**Which of the crystals that contain nitrogen reaches a given minimum direct gap**

Among 13 crystals that contain nitrogen, the search looks for one with a minimum direct gap of 2.13 eV (within 0.10 eV). Each candidate is calculated separately with PBE+D3(BJ) in GPAW. The calculations use structures that had first been relaxed with PBEsol.

For every candidate, the mean atomic mass is already known. It is given in the following table.

\begin{tabular}{lr}
\hline
candidate & mean atomic mass (u) \\
\hline
Si5GeN8 (Pm) & 23.2 \\
Si3N4 (P6\_3/m) & 20.0 \\
Si2GeN4 (Pm) & 26.4 \\
ZnSiN2 (Pna2\_1) & 30.4 \\
Sn3N4 (P6\_3/m) & 58.9 \\
SiGe5N8 (R-3m) & 35.9 \\
AlGaInN3 (Cc) & 42.3 \\
MgSiN2 (R3m) & 20.1 \\
Si2N2O (Cmc2\_1) & 20.0 \\
GaN (zinc blende) & 41.9 \\
BN (zinc blende) & 12.4 \\
GaAlN2 (R-3m) & 31.2 \\
Ge3N4 (P6\_3/m) & 39.1 \\
\hline
\end{tabular}

Within crystals that contain nitrogen, previous results show an opposite trend between the two properties: as the mean atomic mass increases, the minimum direct gap mostly decreases. The next candidate is chosen with this in mind.

1. The first candidate is SiGe5N8, and its minimum direct gap comes out as 2.24 eV.
2. Too high, so the next choice is Ge3N4, whose mean atomic mass is higher (39.1 u). The result is 2.18 eV.

This crystal meets the target of 2.13 eV, which ends the search.